Using PBE in GPAW, we calculate the band gap of 12 crystals that contain cadmium one after the other until one of them comes within 0.05 eV of 1.50 eV.

The table below gives the mean nearest-neighbour distance for each candidate, taken from earlier calculations.

| candidate | mean nearest-neighbour distance (Å) |
|---|---|
| Zn2Cd3HgSe6 (P3m1) | 2.5845 |
| Cd3Pb3B2C2 (P-6m2) | 2.4209 |
| Li2ZnCd4Au (R3m) | 2.8295 |
| ZnCd2S3 (P3m1) | 2.4561 |
| Zn2CdO3 (Imm2) | 2.0312 |
| Mg2ZnCd3O6 (C2/m) | 2.2168 |
| CdHg4Te4Se (I-4) | 2.7946 |
| Cd2SnTe3 (I4/mmm) | 3.0628 |
| Cd2SeS (P6_3mc) | 2.5922 |
| CdHg3Se2S2 (P3m1) | 2.6338 |
| Cd8TeSe7 (P3m1) | 2.6886 |
| BaCdFeH6 (F-43m) | 1.8311 |

In crystals that contain cadmium, as earlier results show, the band gap mostly decreases as the mean nearest-neighbour distance becomes larger. This served as our guide in the search.

The first candidate is Li2ZnCd4Au, and its band gap comes out as 0.00 eV. To bring the value up, we take BaCdFeH6, which has a smaller mean nearest-neighbour distance (1.8311 Å). This gives 1.53 eV. That matches the target of 1.50 eV, and the search stops after two runs.